### Selecting from crystals that contain cadmium by shear modulus

The question is which of 9 crystals that contain cadmium has a shear modulus of 17 GPa, within 1 GPa. The shear modulus is calculated for one candidate at a time with PBE in VASP 6.6.1. For each candidate, the volume per atom is already known from earlier calculations:

```
candidate           volume per atom (Å³)
ZnCdO2 (Pmc2_1)                     14.6
InCd3 (Cu3Au type)                  24.0
CaCdSeS (Pmm2)                      30.6
Cd2TeSe (P3m1)                      33.0
Ga2CdO4 (spinel)                    12.0
CaCd2As2 (P-3m1)                    24.8
ZnCdO2 (Cmmm)                       15.3
Li2CdPb (Heusler)                   20.2
HgCdTe2 (R3m)                       36.6
```

Among crystals that contain cadmium, a larger volume per atom has mostly gone with a lower shear modulus in earlier results. The choice of candidates follows this trend.

1. For CaCdSeS, the first candidate, the shear modulus comes out as 8 GPa.
2. This is too low, so a crystal with a smaller volume per atom is next: InCd3, with 24.0 Å³. It gives 4 GPa.
3. The result for InCd3 moved away from the target, against the rule of thumb, so the volume per atom is not all that counts. The search continues. With the result too low, ZnCdO2 (Cmmm) is chosen for its smaller volume per atom of 15.3 Å³. It yields 23 GPa.
4. A straight line through the last two results puts the target at a volume per atom of about 18.0 Å³. Of those left, Li2CdPb comes nearest (20.2 Å³), and it gives 17 GPa.

Its value matches the target of 17 GPa within the tolerance, so the search ends here.